Selection from crystals of four elements by maximum zone-centre phonon frequency without LO shift

The aim was to find which of 13 crystals of four elements had a maximum zone-centre phonon frequency without LO shift of 250.75 cm⁻¹, within 20.00 cm⁻¹. The maximum zone-centre phonon frequency without LO shift was calculated for one candidate at a time with MACE-MPA-0 in MACE.

Known values of the mean atomic mass for the candidates were as follows:

| candidate | structure | mean atomic mass (u) |
|---|---|---|
| Mg3CdSn2O8 | Imm2 | 39.3 |
| CrRuWN3 | P3m1 | 63.2 |
| Ga2In2SiO8 | C2/m | 40.4 |
| La2YSc3O9 | P3m1 | 43.0 |
| HfAl2PbO6 | I-42m | 53.6 |
| CsKNb2O6 | R3m | 45.4 |
| ScAlCu2O4 | P-3m1 | 32.9 |
| TiVMo2N4 | P3m1 | 43.3 |
| LaYAl2O6 | R32 | 37.8 |
| Al2BSb2As | Cm | 63.9 |
| CoNiRuSi6 | Imm2 | 43.0 |
| Ba3TaSn2O9 | P4/mmm | 65.0 |
| TaIr6SiGe | P-6 | 159.4 |

For crystals of four elements, a higher mean atomic mass had mostly gone with a lower maximum zone-centre phonon frequency without LO shift in earlier results, and this was used to decide which candidate to try.

For TiVMo2N4, the first candidate, the maximum zone-centre phonon frequency without LO shift came out as 588.32 cm⁻¹. Since the value exceeded the target, Ba3TaSn2O9, with its higher mean atomic mass of 65.0 u, was taken next, giving 579.81 cm⁻¹. Being too high, the result pointed to a higher mean atomic mass. TaIr6SiGe (159.4 u) was calculated next and gave 259.94 cm⁻¹. Its result matched 250.75 cm⁻¹ within the tolerance, which made it the crystal looked for.